We search 14 crystals of three elements for one with a minimum direct gap of 1.5 eV to within 0.2 eV. Candidates are calculated one after another using mBJ in VASP. The geometries were taken from a preceding relaxation with PBEsol. The table below lists the known mean atomic mass of every candidate.

```
candidate        mean atomic mass (u)
Y3Si6N11 (P4bm)                 29.47
LiNbO3 (R3c)                    29.57
TiCu4S4 (I-42m)                 47.81
ZrSiC2 (P6_3mc)                 35.83
SnC2O6 (C2)                     26.53
Si3GeO8 (C2)                    23.74
Cs2PtC2 (P-3m1)                 96.98
Pb2TeSe (P-4m2)                155.24
SiGeO4 (P6_3mc)                 27.45
LiPO3 (R-3c)                    17.18
ZnCd7S8 (P3m1)                  69.30
HfSi3O8 (C222)                  32.56
SnSiO4 (F-43m)                  35.13
GaIn5N6 (Cm)                    60.66
```

Earlier results for crystals of three elements show a tendency for the minimum direct gap to be smaller when the mean atomic mass is higher. This is used to guide the selection.

The first candidate is LiPO3, with a minimum direct gap of 6.8 eV. With the result above the target, we continue with Cs2PtC2, whose mean atomic mass is higher at 96.98 u. It gives 1.5 eV. No further crystals need to be examined, since this one meets the target within the tolerance.